Using GPAW with r2SCAN, work function is calculated candidate by candidate to find which of 11 films that contain aluminium reaches 4.10 eV within 0.03 eV. From earlier calculations, the mean nearest-neighbour distance of every candidate is already known and is given in the following table.

| candidate | crystal structure | film | mean nearest-neighbour distance (Å) |
|---|---|---|---|
| Zr3Al(0001) | P6_3/mmc | 5.0 Å | 2.93 |
| Al2Au(111) | antifluorite | 13.9 Å | 2.58 |
| Al2Pd(311) | antifluorite | 8.9 Å | 2.50 |
| AlMoB(001) | Cmcm | 4.6 Å | 2.14 |
| Ti2AlCu(110) | Pmmm | 9.2 Å | 2.66 |
| LuAl3(0001) | P6_3/mmc | 4.6 Å | 2.72 |
| TiAl(101) | P4/mmm | 9.2 Å | 2.77 |
| NaAlSi(100) | P4/nmm | 6.2 Å | 2.71 |
| AlCuRu(110) | half-Heusler | 6.0 Å | 2.42 |
| BaAlSi(11-20) | P-6m2 | 10.7 Å | 2.82 |
| NaAlGe(100) | P4/nmm | 6.2 Å | 2.74 |

Guided by earlier results for films that contain aluminium, in which a larger mean nearest-neighbour distance mostly accompanies a smaller work function, the search picks candidates accordingly.

The calculation for AlMoB(001) comes first and returns 4.31 eV. Since the value is too high, AlCuRu(110) is tried next, having a larger mean nearest-neighbour distance of 2.42 Å. It yields 4.52 eV. The result for AlCuRu(110) moved away from the target, against the rule of thumb, so mean nearest-neighbour distance is not the only factor. The search continues. Next is Ti2AlCu(110), whose mean nearest-neighbour distance of 2.66 Å is larger. Its result is 4.35 eV. A larger mean nearest-neighbour distance is needed, and TiAl(101) (2.77 Å) is calculated next, returning 4.37 eV. Against expectation, TiAl(101) moves the result away from the target, so more than mean nearest-neighbour distance is at work. The search proceeds. A larger mean nearest-neighbour distance is needed, and Zr3Al(0001) (2.93 Å) is calculated next, returning 4.08 eV. With this, the crystal sought is found after five runs.